You vary the biaxial strain in the (001) plane for Si2SnC3 (I-4m2) until its density comes to 4.93 g/cm³ within 0.01 g/cm³. The calculations run in Quantum ESPRESSO with PBEsol. For this task, you pick your runs from -2.4, -1.2, 0, +1.2 and +2.4 % and from nothing else.

The search begins at -2.4 %, which gives 5.00 g/cm³.

So far the result is too high. We know that stretching a crystal usually lowers its density. This tells us which side to search, and the next run uses 0 %, which gives 4.85 g/cm³.

The last two runs, joined by a straight line, suggest about -1.3 %. The closest available choice is -1.2 %, and it yields 4.93 g/cm³.

That meets the target within the tolerance. The search ends here, after three runs.

Here are all the runs so far, listed in the order in which they were done.

```
strain (%),density (g/cm³)
-2.4,5.00
0,4.85
-1.2,4.93
```